The question is which of 14 crystals of four elements has a longitudinal speed of sound of 3.875 km/s, within 0.100 km/s. The longitudinal speed of sound is calculated with PET-OMAD-S in UPET 0.3.1, one candidate after the other.

For each candidate, the mean nearest-neighbour distance is known from earlier calculations. The table shows these values.

```
candidate    structure  mean nearest-neighbour distance (Å)
Bi3SbTe3Se3         Cm                               2.9308
LiZn2InSe4       I-42m                               2.4743
Cd6TeSe3S2          C2                               2.5770
ZrHfNbN3          Imm2                               2.2139
TaW2CN2           Amm2                               2.1781
Pd8Ge4SnPb3         Cm                               2.5798
Zn5Te2SeS2       I-4m2                               2.4408
Ga6SbAs2P3        P3m1                               2.4012
Ga6AsPN4          P3m1                               2.0316
Al2GaAs2N         Imm2                               2.1041
Li2Zn2AsP        P-4m2                               2.4852
ScHfNi4Si4        Cmmm                               2.3728
Nb2Fe2SbAs       P-4m2                               2.4916
Sc6In2CN         Fm-3m                               2.4099
```

The choice follows a trend seen in earlier results for crystals of four elements. When the mean nearest-neighbour distance is larger, the longitudinal speed of sound is mostly lower. Candidate 1 is ZrHfNbN3, with a result of 6.689 km/s. Too high. We pick a candidate with a larger mean nearest-neighbour distance, Pd8Ge4SnPb3 (2.5798 Å). The result is 3.797 km/s. This crystal meets the target of 3.875 km/s. The search ends here.